# A chosen minimum direct gap sought among crystals that contain aluminium

A crystal with a minimum direct gap of 1.47 eV, within 0.10 eV, was sought among 9 crystals that contain aluminium. The minimum direct gap was calculated for one candidate after another with r2SCAN in VASP 6.6.1. Listed below is the volume per atom of each candidate, taken from earlier calculations.

| candidate | structure | volume per atom (Å³) |
|---|---|---|
| Al2GaP3 | Imm2 | 20.411 |
| AlIn6As6P | Cm | 27.160 |
| AlB3P4 | Amm2 | 13.858 |
| Al2GaN3 | Imm2 | 10.740 |
| AlB2N3 | I-4m2 | 7.294 |
| Al3GaSbAs3 | R3m | 24.404 |
| AlGaIn4P6 | Cm | 23.815 |
| LaSc2AlN4 | I-4m2 | 12.825 |
| Al4CN2O | I-42m | 10.773 |

Among crystals that contain aluminium, earlier results indicate that the minimum direct gap is mostly smaller where the volume per atom is larger. This served as a guide in the search. The first calculation was done for Al2GaP3 and gave a minimum direct gap of 2.23 eV. The result exceeded the target, and Al3GaSbAs3, whose volume per atom was 24.404 Å³, was chosen for its larger volume per atom. It gave 0.56 eV. From a straight line through the last two results, a volume per atom of about 22.228 Å³ would be needed. AlGaIn4P6, with 23.815 Å³, is the closest of those left and gave 1.43 eV. This agrees with the target of 1.47 eV within the tolerance, and the search was concluded with this crystal. In total, three runs were made.